Which of 9 crystals that contain titanium has a Young's modulus of 244 GPa, within 8 GPa? The Young's modulus is calculated with PET-MAD-S 1.6 in UPET, one candidate at a time.

The table lists the formation energy of each candidate from earlier calculations.

| candidate | structure | formation energy (eV/atom) |
|---|---|---|
| TiVSi3Ge | C2 | −0.40 |
| Ti3V3Al2C4 | P-3m1 | −0.78 |
| ZrTi2N3 | Immm | −1.93 |
| ScTi4TaGa8 | C2/m | −0.47 |
| TiMoSi2 | Pmmm | −0.31 |
| TiTaAl3Ag | Amm2 | −0.23 |
| Ti2Mo2CN | Imm2 | −0.74 |
| Hf2TiC2N | I4mm | −1.41 |
| TiWSi4 | C2/m | −0.35 |

The choice is guided by earlier results for crystals that contain titanium: where the formation energy is higher, values of Young's modulus are mostly lower.

1. First comes TiMoSi2, which gives 144 GPa.
2. The value is too low, so Ti3V3Al2C4 is tried next for its lower formation energy of −0.78 eV/atom. It gives 305 GPa.
3. By a straight line through the last two points, the target lies at a formation energy near −0.60 eV/atom. The closest candidate left, ScTi4TaGa8 at −0.47 eV/atom, yields 165 GPa.
4. The last two results, joined by a straight line, suggest a formation energy of about −0.64 eV/atom. Among the rest, Ti2Mo2CN (−0.74 eV/atom) is nearest. It gives 239 GPa.

That meets the target of 244 GPa, and the search stops after four runs.